The task is to find out at which pressure the lattice parameter a of HgPbTeSe (P4/mmm) equals 4.273 Å, within 0.008 Å, using calculations with PET-OMAD-S in UPET 0.3.1. For this question, the runs are limited to 0, 2, 4 and 6 GPa. Other settings cannot be computed here.

At 0 GPa, the first calculation gives 4.385 Å. The value so far is too high. Since pressure usually shortens the lattice parameters, the next run uses 4 GPa, and it gives 4.272 Å. This result is within the tolerance, and we are done after two runs.